### Finding the biaxial strain in the (100) plane that gives Si7Ge3 (Cm) the wanted mean nearest-neighbour distance

The question here is what biaxial strain in the (100) plane brings the mean nearest-neighbour distance of Si7Ge3 (Cm) to 2.3616 Å, to within 0.0020 Å. Calculations with PBE in GPAW answer it. For this check, the available settings are -2, -1, 0, +1 and +2 %, so the answer has to come from one of those.

Run 1 at 0 % comes out at 2.3866 Å.

Stretching a crystal usually moves its atoms apart. Given that the value is too high, -1 % is the sensible next setting, and it gives 2.3747 Å.

A linear estimate gives about -2.1 %. The closest available setting is -2 %, with 2.3608 Å.

That is within the tolerance, so the search stops here.